Target: a longitudinal speed of sound of 2.7 km/s, within 0.1 km/s. Candidates: 10 crystals that contain lithium. Each is calculated in turn with SevenNet-l3i5, using SevenNet 0.13.0.

Known beforehand is the mean atomic mass of every candidate:

```
candidate,structure,mean atomic mass (u)
LiAu7O4,C2/m,120.8
LiTi2SbS6,R3,41.7
Cs2LiLuCl6,R-3m,66.0
SrLiAl,P6_3/mmc,40.5
LiAl4Cu3O8,C2,27.1
LiInSnO4,Pmc2_1,43.5
Li2TaNbO6,Pmm2,38.4
Li2NbPO6,R3,23.4
NaLiY2S4,Cm,42.0
LiIn3P2Te2,P-4m2,83.6
```

Earlier results for crystals that contain lithium show that those with a higher mean atomic mass mostly have a lower longitudinal speed of sound. This guides the choice.

First candidate: LiAl4Cu3O8, with 6.0 km/s. To lower the result, the next crystal has a higher mean atomic mass: LiIn3P2Te2, 83.6 u, giving 3.5 km/s. The value exceeds the target, so the choice moves to a higher mean atomic mass. LiAu7O4 (120.8 u) gives 2.7 km/s. This crystal meets the target 2.7 km/s, and the search ends.